Which of 13 crystals of two elements has a density of 2.34 g/cm³, within 0.40 g/cm³? The density is computed one candidate at a time with PBEsol+D3 in GPAW. Candidates and their known mean atomic mass:

```
candidate   structure  mean atomic mass (u)
AgCl        rock salt                  71.7
TiAu           P4/nmm                 122.4
Ni3Ge      Cu3Au type                  62.2
CsH         rock salt                  67.0
TiAu          WC type                 122.4
KI          rock salt                  83.0
CoO         rock salt                  37.5
HgTe             Cmcm                 164.1
Al3Cu          P4/mmm                  36.1
CaC2           I4/mmm                  21.4
NbRu3      Cu3Au type                  99.0
TiAu        CsCl type                 122.4
TiB2           P6/mmm                  23.2
```

The choice uses a trend from earlier results for crystals of two elements: where the mean atomic mass is higher, the density is mostly higher too.

1. The first candidate is AgCl, with a density of 6.07 g/cm³.
2. Above the target. A lower mean atomic mass is tried with Al3Cu (36.1 u), which gives 4.17 g/cm³.
3. Too high. A lower mean atomic mass should help, so CaC2 (21.4 u) comes next and yields 2.33 g/cm³.

It matches 2.34 g/cm³, which ends the search after three runs.